At what strain along [0001] under uniaxial stress does the density of SiSn2Pb (R3m) come to 5.78 g/cm³, within 0.01 g/cm³? Calculations with PBEsol in CP2K 2026.2 answer this. The computed data cover only the settings -2, -1, 0, +1 and +2 %.

Initially, at 0 %, the value is 5.84 g/cm³.

The result is too high, and because stretching a crystal usually lowers its density, the correction points toward +1 %. The run there gives 5.81 g/cm³.

By a straight line through the two latest runs, the target lies at about +2.0 %, so +2 % is next, giving 5.78 g/cm³.

The target of 5.78 g/cm³ is thus met within the tolerance.